Matching a desired density within a set of crystals that contain sulfur

We want to find, among 9 crystals that contain sulfur, one whose density is 4.1 g/cm³ to within 0.2 g/cm³. Each candidate is calculated in turn with PET-OMat-S in UPET 0.3.1.

The candidates and their known mean atomic mass are these:

\begin{tabular}{lrr}
\hline
candidate & structure & mean atomic mass (u) \\
\hline
Co5CuS8 & F-43m & 43.9 \\
Sn3Se2S & I4/mmm & 91.0 \\
KS & P-62m & 35.6 \\
SnPb4Te2S3 & I4mm & 129.9 \\
AlS & rock salt & 29.5 \\
Li2ZrNiS4 & P2/m & 36.5 \\
Ta2SN & Amm2 & 102.0 \\
Sn4Se3S5 & Cm & 72.7 \\
ZnBeS2 & R3m & 34.6 \\
\hline
\end{tabular}

For crystals that contain sulfur, a higher mean atomic mass mostly goes with a higher density, as earlier results show. We use this to choose among the candidates.

The first candidate is Co5CuS8, and its density comes out as 4.9 g/cm³.

The result is too high. Following the rule of thumb, we pick ZnBeS2, which has a lower mean atomic mass of 34.6 u, and obtain 3.3 g/cm³.

Following a straight line through the previous two results leads to a mean atomic mass of about 39.2 u, so the next candidate is Li2ZrNiS4, at 36.5 u. It gives 3.5 g/cm³.

Here the search comes to an end without success. According to the guiding rule and the values computed so far, the wanted crystal should have a mean atomic mass from 36.5 u to 43.9 u, but no untried candidate lies in that range. The nearest result was that of Li2ZrNiS4, 3.5 g/cm³.